Calculations with PBEsol in VASP 6.6.1 determine the biaxial strain in the (001) plane that brings the volume per atom of HfGeO4 (Pmn2_1) to 17.773 Å³ within 0.010 Å³. Runs are possible only at -1.6, -0.8, 0, +0.8 and +1.6 %.

First run at 0 % gives 17.713 Å³. +1.6 % comes next, because the value is too low and stretching a crystal usually gives it more volume. It yields 17.837 Å³.

A straight line through the last two runs reaches the target at about +0.77 %. The nearest available setting, +0.8 %, gives 17.777 Å³. With 17.777 Å³ at +0.8 %, the target of 17.773 Å³ is met after three runs.